For AlCuSe2 (I-42d), the biaxial strain in the (100) plane is varied until the calculated band gap equals 1.488 eV within 0.008 eV. All runs use SCAN+rVV10 in VASP 6.6.1. The crystal structures used here had previously been relaxed with r2SCAN. Calculations are available only at the following settings: -2, -1, 0, +1 and +2 %.

The first run, at 0 %, gives 1.415 eV. This is below the target. As a single run does not show in which direction to move, a second run is made at +2 %. It gives 1.335 eV. Drawing a straight line through the two most recent results gives an estimate of about -1.8 %. At -2 %, the nearest setting available, the value is 1.490 eV. This meets the tolerance, and the search is complete after three runs.

A summary of the runs, arranged in the order in which they were made, is given in the following table.

```
strain (%)  band gap (eV)
0                   1.415
2                   1.335
-2                  1.490
```